Finding a crystal with a target refractive index among crystals of four elements

I looked for a crystal among 11 crystals of four elements whose refractive index is 1.939 to within 0.050, computing one at a time with PBEsol in VASP 6.6.1.

Here are the candidates with their band gap, taken from earlier calculations:

```
candidate   structure  band gap (eV)
BaBiAsO6         P312            1.7
Mg4ZrSnO8       F-43m            2.6
KAg2PS4         I-42m            1.2
LuScAl2O6        Imm2            3.8
Ba2WMoO8          I-4            4.1
Ti2GeSnO8        Immm            1.5
ScGaInN3         P3m1            1.6
Mg2Cd2SeS3       Amm2            1.6
NbAlPb2O6        Amm2            1.3
B5Sb2AsP2         R3m            0.3
Mg2ZnCdS4        R-3m            1.2
```

The choice uses a trend from earlier results for crystals of four elements: where the band gap is larger, the refractive index is mostly lower.

1. The first candidate is Mg2Cd2SeS3, with a refractive index of 2.298.
2. Above the target. A larger band gap is tried with Mg4ZrSnO8 (2.6 eV), which gives 1.940.

That is the one, so no further candidates need to be checked.